## Finding the biaxial strain in the (001) plane that gives TaTlCu2S4 (Ama2) a wanted in-plane stress

At which biaxial strain in the (001) plane does the in-plane stress of TaTlCu2S4 (Ama2) reach -0.73 GPa, within 0.10 GPa? To answer this, calculations with PBEsol in SIESTA are run at several settings. In answering it, we can draw only on calculations at -2.4, -1.2, +1.2 and +2.4 %, the settings at which runs are possible.

We begin at -2.4 %, where the calculation yields -1.70 GPa. The result up to this point is too low. It is known that more stretching needs more tensile stress, so the setting has to be shifted accordingly, and with +1.2 % the calculation gives 0.68 GPa. From the last two points, a straight line hits the target at about -0.9 %. Running at -1.2 %, as close as the settings allow, yields -0.79 GPa. Since this is within the tolerance, no further runs are needed, and the search ends after three runs.